For AlAs (zinc blende), we look for the biaxial strain in the (001) plane at which the minimum direct gap equals 1.802 eV to within 0.010 eV. Each run uses PBE in GPAW. Runs are possible only at -1.5, -0.75, 0, +0.75 and +1.5 %, so the answer is limited to these settings.

A first run at 0 % yields 1.770 eV. The first value is too low, and one point gives no direction. The run at -0.75 % returns 1.807 eV. That meets the target of 1.802 eV within the tolerance. The search ends after two runs.